A search was made for the share of Co replaced by Ru at which the volume per atom of Co (fcc) equals 13.800 Å³ to within 0.100 Å³, using PET-OMat-S as implemented in UPET. Only the settings 0, 25, 50, 75 and 100 % can be examined, as the runs are restricted to these values.

The search begins at 0 %, where the value is 10.868 Å³. With the first run placed at one end of the range of settings and its result too low, the remaining candidates all lay on one side, and the following run, at 25 %, gave 11.524 Å³. A further step in the same direction, to 75 %, yields 12.988 Å³. The previous step fell short of the target, so the setting was taken further, to 100 %, where the value is 13.823 Å³. That result falls within the tolerance, which brought the search to an end. By interpolation, the value would equal 13.800 Å³ precisely at approximately 99.3 %.

The following table gathers all of the runs described above, arranged in the order in which they were made.

```
share replaced (%)  volume per atom (Å³)
0                                 10.868
25                                11.524
75                                12.988
100                               13.823
```